**Search among films with (100) faces for a set ionisation energy**

Which of 11 films with (100) faces has an ionisation energy of 5.35 eV, within 0.04 eV? We calculate the ionisation energy one candidate at a time with optB86b-vdW in VASP 6.6.1. Before these calculations, all structures were relaxed with a different method, r2SCAN. Earlier calculations give the band gap of each candidate:

| candidate | crystal structure | film | band gap (eV) |
|---|---|---|---|
| Cd3SeS2(100) | Imm2 | 10.4 Å | 1.39 |
| SnPb2Se3(100) | I4/mmm | 4.3 Å | 1.29 |
| Li2MgZrO4(100) | I-4m2 | 10.5 Å | 3.09 |
| Si3Ge(100) | Pmn2_1 | 7.8 Å, H-capped | 1.72 |
| BaZn2P2(100) | I4/mmm | 7.9 Å | 0.37 |
| B3Sb2As(100) | Imm2 | 3.6 Å | 0.92 |
| AlInP2(100) | P-4m2 | 10.0 Å | 0.97 |
| Zn5TeS4(100) | I-4m2 | 7.8 Å | 1.38 |
| Si3GeSn2(100) | Imm2 | 8.2 Å, H-capped | 0.64 |
| IrSnSe(100) | P2_1/c | 11.8 Å | 0.18 |
| Al2BAsP2(100) | I-4m2 | 3.6 Å | 1.67 |

Candidates are chosen using a trend seen in earlier results for films with (100) faces. Those with a larger band gap mostly show a higher ionisation energy.

1. The first candidate is Al2BAsP2(100), and its ionisation energy comes out as 5.23 eV.
2. Too low. The next choice is Si3Ge(100), whose band gap of 1.72 eV is larger, and its result is 4.96 eV.
3. Si3Ge(100) did not follow the expected trend: its result lies further from the target. Other factors besides the band gap matter, and the search continues. To raise the value, the next candidate has a larger band gap. This is Li2MgZrO4(100) at 3.09 eV, giving 5.37 eV.

With this, the crystal that was looked for is found.